Finding the biaxial strain in the (001) plane at which Co3Ni3Sn4S4 (Cm) reaches a set in-plane stress

Target for Co3Ni3Sn4S4 (Cm): an in-plane stress of -1.4 GPa, within 0.3 GPa. I vary the biaxial strain in the (001) plane and calculate each setting with PBEsol in the unnamed plane-wave code. My calculations are restricted to -1.6, -0.8, +0.8 and +1.6 %, so the answer has to come from those runs.

First run at -1.6 %: -3.1 GPa. The value so far is too low. Since more stretching needs more tensile stress, I moved to +0.8 %, which gives 1.3 GPa. The linear estimate from the last two runs is about -0.67 %. Nearest setting available: -0.8 %. Result: -1.5 GPa. That is within the tolerance, so I stop here after three runs.